**Finding the biaxial strain in the (001) plane that gives Yb2SO (P4/mmm) the wanted minimum direct gap**

At which biaxial strain in the (001) plane does the minimum direct gap of Yb2SO (P4/mmm) reach 1.95 eV, within 0.01 eV? We answered this with calculations using PBEsol in VASP 6.6.1. The available runs are restricted to -2, -1, 0, +1 and +2 %, and intermediate settings were not computed.

The search began at 0 %, where the value is 1.90 eV.

That falls short of the target. To learn which way to move, we ran a second calculation at +1 %, with a result of 1.95 eV.

This is within the tolerance, which ends the search after two runs.